### Setting the strain along [001] under uniaxial stress to match a wanted mean nearest-neighbour distance for TiVSi3Ge (C2)

The question here is at which strain along [001] under uniaxial stress the mean nearest-neighbour distance of TiVSi3Ge (C2) reaches 2.4863 Å, within 0.0020 Å. We answer it with PET-MAD-S 1.6 calculations in UPET. The settings available for a run are -1.6, -0.8, 0, +0.8 and +1.6 %, and nothing in between.

Our first setting is 0 %, which gives 2.5129 Å.

The result so far is too high. Since stretching a crystal usually moves its atoms apart, the next run moves to -1.6 %, which gives 2.4872 Å.

The result falls within the tolerance, which completes the search.